## Searching cadmium-doped crystals for a given substitution energy

This search goes through 9 cadmium-doped crystals for a substitution energy of 4.129 eV, within 0.100 eV. LDA calculations in Quantum ESPRESSO 7.5 treat one candidate at a time. Each candidate's distance to the site's neighbours is already known from earlier calculations, as listed below.

| candidate | crystal structure | defect | mean distance to neighbours (Å) |
|---|---|---|---|
| Al2SbAs | R3m | Cd-doped, cell of 28 atoms | 2.6462 |
| GaIn2AsP2 | P3m1 | Cd-doped, cell of 24 atoms | 2.5520 |
| GaAl3As4 | R3m | Cd-doped, cell of 32 atoms | 2.5554 |
| LiAlO2 | R-3m | Cd-doped, cell of 64 atoms | 2.2681 |
| TiAlRu2 | Heusler | Cd-doped, cell of 32 atoms | 2.6663 |
| Ca2Au2Pb | P4/mbm | Cd-doped, cell of 30 atoms | 3.3950 |
| Li2MnO3 | C2/m | Cd-doped, cell of 36 atoms | 2.1723 |
| GaIn5P6 | Pm | Cd-doped, cell of 24 atoms | 2.4918 |
| CsCaCl3 | cubic perovskite | Cd-doped, cell of 35 atoms | 2.5638 |

Among cadmium-doped crystals, a larger distance to the site's neighbours has mostly gone with a lower substitution energy in earlier results. The choice follows this trend.

1. Starting with Cd-doped GaIn2AsP2 gives 1.104 eV.
2. Too low. Next comes Cd-doped Li2MnO3, with a smaller distance to the site's neighbours of 2.1723 Å. Result: 4.081 eV.

This meets the target: Cd-doped Li2MnO3, with 4.081 eV. Total: two runs.